We sought the strain along [1-100] under uniaxial stress at which the band gap of MgZn3Se2S2 (P3m1) reaches 1.36 eV, within 0.01 eV, using PBEsol calculations in VASP. Runs can be carried out only at 0, +1, +2 and +3 %, with no intermediate settings.

A first calculation at +1 % gives a value of 1.44 eV.

Being too high, this value called for a second run to establish the direction, and at +3 % we find 1.37 eV. The value is within the tolerance, which ends the search.